The question is at which biaxial strain in the (0001) plane the strain normal to the plane of Si5Ge4Sn (R3m) reaches -0.851 %, within 0.100 %. I answered it with GFN1-xTB calculations in tblite. The only settings I can do runs at are -1.6, -0.8, +0.8 and +1.6 %.

My first run was at +0.8 %, which gives -0.475 %. The result so far is too high, and a crystal that is stretched in a plane usually gets thinner across it. That points to +1.6 %, and the run there gave -0.906 %. That falls inside the tolerance, and the search took two runs in total. An interpolation between the runs puts the exact value of -0.851 % at about +1.498 %.